To establish the biaxial strain in the (0001) plane at which the density of AlP (wurtzite) equaled 2.23 g/cm³ to within 0.01 g/cm³, a series of PBE calculations was run in SIESTA. Only the settings -1, 0, +1 and +2 % were available for the calculations.

A first calculation was performed at −1 % and yielded 2.31 g/cm³. The result was too high, so the next setting was taken on the side indicated by the relation that stretching a crystal usually lowers its density. +1 % was then calculated, giving 2.24 g/cm³. With this value within the tolerance, the search ended.